# Search over shear strain between [100] and [010] for the mean nearest-neighbour distance of NiPtSi2 (Pm)

The question was at which shear strain between [100] and [010] the mean nearest-neighbour distance of NiPtSi2 (Pm) reached 2.319 Å, within 0.001 Å. It was answered with PET-OMAD-S calculations in UPET. Runs were available for 0, +1.5, +3 and +4.5 %, and only for these.

Starting at +1.5 %, the calculation returned 2.325 Å. Since the result was too high and a single run gave no direction, a second run followed at 0 %. The result was 2.328 Å. The straight line through the last two points crossed the target at about +4.5 %. At +4.5 %, the nearest setting, the result was 2.319 Å. This was within the tolerance, and the search ended after three runs.